## Which of the crystals of two elements reaches the wanted maximum zone-centre phonon frequency without LO shift

Out of 12 crystals of two elements, one with a maximum zone-centre phonon frequency without LO shift of 264.2 cm⁻¹ is sought, within 6.0 cm⁻¹. Each candidate is calculated in turn with PBEsol in VASP.

For each candidate, the volume per atom is already known from previous calculations. The table lists these values.

| candidate | volume per atom (Å³) |
|---|---|
| YCu5 (P6/mmm) | 14.319 |
| ScFe2 (cubic Laves) | 13.336 |
| Al2Ni (antifluorite) | 14.885 |
| AgMo3 (Cmmm) | 15.647 |
| CrTe (NiAs type) | 20.896 |
| Ag2Se (I4/mmm) | 20.756 |
| ZrAl3 (Cu3Au type) | 16.894 |
| TaRh (P4/nmm) | 15.766 |
| Al2Ni (I4/mmm) | 13.141 |
| TeSe5 (C2) | 25.372 |
| CaRh2 (cubic Laves) | 17.195 |
| ZrS2 (fluorite) | 19.761 |

Earlier results for crystals of two elements show that those with a larger volume per atom mostly have a lower maximum zone-centre phonon frequency without LO shift. This guides the choice of the next candidate. The search starts with Al2Ni (I4/mmm), which gives 453.7 cm⁻¹. That is too high, so the next candidate has a larger volume per atom: Ag2Se, with 20.756 Å³. It gives 79.0 cm⁻¹. The last two results, on a straight line, point to a volume per atom of about 16.992 Å³. Among those left, ZrAl3 is closest with 16.894 Å³. Its result is 328.7 cm⁻¹. A straight line through the last two results puts the target at a volume per atom of about 17.892 Å³. Of the remaining candidates, CaRh2 comes nearest, with 17.195 Å³, and gives 269.5 cm⁻¹. That matches the target of 264.2 cm⁻¹, so this is the crystal sought. The search stops here.